The pressure at which Ta2Nb3N5 (C2/m) reaches the wanted lattice parameter a

You wanted to know what pressure brings the lattice parameter a of Ta2Nb3N5 (C2/m) to 10.38 Å, give or take 0.01 Å. I ran PET-OMat-S calculations in UPET 0.3.1 to find out. I should mention that I'm limited to 0, 2, 4 and 8 GPa, and runs at any other setting aren't possible.

The first run, at 0 GPa, gave 10.46 Å. Because pressure usually shortens the lattice parameters, a value that is too high tells you which side of the range to search. I therefore went to 4 GPa and got 10.42 Å. Fitting a straight line to the last two runs points to about 8.0 GPa. The run at 8 GPa, as close to that as the settings allow, gave 10.38 Å. That falls within the tolerance, so no further runs were needed.